### The volume per atom of MnPS3 (C2/m) as a function of strain along [010] under uniaxial stress: work so far

We want to find the strain along [010] under uniaxial stress at which the volume per atom of MnPS3 (C2/m) comes to 20.04 Å³, to within 0.01 Å³, using rev-vdW-DF2 calculations in VASP 6.6.1. The calculations can be done at 0, +0.75, +1.5 and +2.25 % and at no other settings.

At 0 %, the starting point, the result is 19.93 Å³. Our current value was too low. Physics helps here: stretching a crystal usually gives it more volume. That fixes the side of the next setting, +1.5 %, and the run there gave 20.08 Å³. From a linear estimate through the last two points, the target lies near +1.10 %. We ran the closest available setting, +0.75 %, and obtained 20.01 Å³. The target of 20.04 Å³ lies between the results for +0.75 % and +1.5 %, which are neighbouring settings, but neither result falls within the tolerance. The closest is +0.75 %, at 20.01 Å³. A straight line between the two results reaches the target at about +1.07 %.